We look for the biaxial strain in the (001) plane that brings the density of Fe3Ni2 (Fmmm) to 8.80 g/cm³ (tolerance 0.01 g/cm³), using PBEsol in VASP 6.6.1. Runs are possible only at -0.5, 0, +0.5 and +1 %.

Starting at +1 %, the calculation returns 8.66 g/cm³. Because stretching a crystal usually lowers its density, a value that is too low calls for a step toward 0 %. That run yields 8.75 g/cm³. By a straight line through the two latest runs, the target falls at about -0.56 %. The closest setting, -0.5 %, yields 8.80 g/cm³. The result is close enough to the target of 8.80 g/cm³. The search stops here.